**The share of Ti replaced by Si at which TiO2 (P4_2/mnm) reaches a chosen volume per atom**

For TiO2 (P4_2/mnm), the aim was to find the share of Ti replaced by Si at which the volume per atom reaches 10.041 Å³, to within 0.100 Å³. The calculations were made with MACE-MPA-0+D3(BJ) in MACE 0.3.16. Runs are possible only at the following settings: 0, 25, 50, 75 and 100 %.

A first run at 100 % gave a value of 7.986 Å³. 75 % was tried next, because the first run, made at the end of the range of settings, gave a value that was too low and left candidates on one side only. It gave 8.536 Å³.

A linear estimate from the last two runs places the target at about 7 %. I ran the nearest available setting, 0 %, and obtained 10.476 Å³. The last two runs, joined by a straight line, suggest about 17 %. At 25 %, the nearest setting available, the result was 9.759 Å³. No setting meets the requirement. The target of 10.041 Å³ lies between the results for 0 % and 25 %, which are neighbouring settings, but neither result is within the tolerance. The closer of the two is 25 %, with 9.759 Å³. A straight line between the two results reaches 10.041 Å³ at about 15 %.